The question considered here is which pressure brings the band gap of SnS2 (CdI2 type) to 0.77 eV, to within 0.02 eV. It is answered by calculations in VASP with PBE+D3(BJ). Runs were possible at 0, 1.5, 3, 4.5 and 6 GPa only, and the discussion below is confined to these settings.

Beginning at 0 GPa, the first run returns 1.23 eV. An extreme setting was chosen for the first run, and the result exceeds the target. Consequently the search is confined to one side of the range. The next run, at 1.5 GPa, returns 1.05 eV.

Drawing a straight line through the two most recent results, the target would be met at approximately 3.8 GPa. The calculation is therefore made at 4.5 GPa, the nearest available setting, and gives 0.84 eV. Linear estimation from the two latest runs suggests a setting of about 5.5 GPa. The nearest available choice, 6 GPa, is calculated next and yields 0.76 eV. This lies within the tolerance, and the search therefore ends after four runs.